Which thickness of a film with (311) faces yields a mean nearest-neighbour distance of 2.43 Å (within 0.01 Å) for Al2Pd (antifluorite)? We answer with PBEsol calculations in VASP. The set of possible settings consists of 3.6, 5.3, 7.1 and 8.9 Å and nothing in between.

We begin with 7.1 Å. The result is 2.48 Å. The value is too high. A single run cannot show the direction, so a second run at 5.3 Å follows and gives 2.47 Å. The direction is right, the step too small. At 3.6 Å, further on, we obtain 2.43 Å. That is close enough to the target 2.43 Å, and the search ends. It takes three runs in total.